Which biaxial strain in the (100) plane gives HfO2 (P2_1/c) a strain normal to the plane of −1.15 %, to a tolerance of 0.20 %? Runs with PBE in GPAW settle the question. The available runs are limited to the settings -3, -1.5, +1.5 and +3 %.

The initial run is made at −1.5 % and gives 1.11 %. The last value was too high, and a crystal that is stretched in a plane usually gets thinner across it. Accordingly, +1.5 % is tried next and yields −1.10 %. That result lies within the tolerance, and the search is complete.